Biaxial strain in the (100) plane needed to reach a target volume per atom in SiSn3O8 (Cmmm)

At which biaxial strain in the (100) plane does the volume per atom of SiSn3O8 (Cmmm) reach 11.46 Å³, within 0.03 Å³? This is answered here by calculations with MACE-MPA-0 in MACE. Calculations are available only at the following settings: 0, +1, +2 and +3 %.

At 0 %, the starting point, the result is 11.31 Å³. The value so far is too low. Since stretching a crystal usually gives it more volume, the next setting to try is +1 %, which gives 11.48 Å³. Since this lies within the tolerance, the search is finished.